The task is to determine the biaxial strain in the (10-10) plane that brings the in-plane stress of Zr5CuPb3 (P6_3/mcm) to -2.11 GPa ± 0.20 GPa, by calculations with PBE in the unnamed code. Calculations are available only at -1, -0.5, +0.5 and +1 %.

A first calculation at +1 % yields 1.94 GPa. The value so far is too high. Since more stretching needs more tensile stress, the next setting is -0.5 %. It gives -1.05 GPa. A linear estimate from the last two results puts the target near -1.03 %. The closest setting available, -1 %, gives -2.14 GPa. The target was -2.11 GPa. This result is within the tolerance, so no further run is needed.

All runs are collected in the following table, in chronological order.

```
strain (%)	in-plane stress (GPa)
1	1.94
-0.5	-1.05
-1	-2.14
```